# Finding the strain along [0001] under uniaxial stress that gives Si5SnC6 (P3m1) a chosen effective electron mass

In this example we want to find the strain along [0001] under uniaxial stress at which the effective electron mass of Si5SnC6 (P3m1) comes to 0.758 mₑ, within 0.006 mₑ. We answer this with calculations using GFN1-xTB in tblite 0.8.0. Only 0, +0.8, +1.6 and +2.4 % are available as settings for the runs, and any answer must be chosen from among them.

A first run at 0 % gives us 0.739 mₑ. Since the first run sat at the edge of the available settings and its value was too low, all remaining candidates lie on one side. Of these, +0.8 % comes next, and it gives 0.769 mₑ. No setting hits the target 0.758 mₑ within the tolerance. It lies between the results for 0 % and +0.8 %, two neighbouring settings, and +0.8 % is the nearer of them, with 0.769 mₑ. A straight line between those two results would meet the target at about +0.51 %.